### Matching a target effective electron mass within a set of crystals that contain nickel

The 11 candidates are crystals that contain nickel, and the aim is an effective electron mass of 1.007 mₑ within 0.060 mₑ. Calculations use r2SCAN in VASP, one candidate per run. Earlier calculations give the following values of band gap for the candidates.

```
candidate,band gap (eV)
ScNiP (half-Heusler),0.67
YVNi2Sn2 (R3m),0.41
La2ZnNiO6 (R-3),1.19
YTaNi2Sn2 (R3m),0.42
Sr2NiSeO6 (I4/m),1.06
LuNiP (half-Heusler),0.63
YNbNi2Sn2 (R3m),0.48
La2NiHgO6 (R-3),1.10
HfNiSi (half-Heusler),0.82
NiF2 (P4_2/mnm),2.99
HfNiGe (half-Heusler),0.68
```

Previous results for crystals that contain nickel indicate that a larger band gap mostly comes with a larger effective electron mass. Candidates were chosen with this in mind.

The search starts with NiF2, for which an effective electron mass of 2.187 mₑ is obtained. Since the last value exceeds the target, a candidate with a smaller band gap is chosen. La2ZnNiO6 (1.19 eV) gives 1.290 mₑ. The last two results, joined by a straight line, point to a band gap of about 0.62 eV. Nearest among those left is LuNiP (0.63 eV), which gives 0.635 mₑ. A straight line through the last two points meets the target at a band gap of about 0.95 eV. Sr2NiSeO6 is taken as nearest, at 1.06 eV, and gives 1.003 mₑ. The crystal sought has been found.